The question addressed is at which strain along a shortest lattice vector under uniaxial stress the ionisation energy of ZrHf2Se3S3 (single layer) reaches 6.198 eV, within 0.007 eV. This is answered by HSE06@PBE calculations in GPAW. The crystal structures had been relaxed with PBEsol before these calculations were made. Calculations can be carried out only at the following settings: 0, +0.5, +1 and +2 %.

A first run was made at +0.5 %, giving 6.238 eV. As the value is too high and the direction could not yet be judged, a second run was carried out at +1 %. A value of 6.278 eV was obtained. According to a straight line through the last two points, the target lies at about 0.00 %. A run at the nearest setting, 0 %, yielded 6.196 eV. As the target is reached within the tolerance, the search is stopped. Three runs were made in all.

For reference, the runs are tabulated below in the sequence in which they were performed.

```
strain (%),ionisation energy (eV)
0.5,6.238
1,6.278
0,6.196
```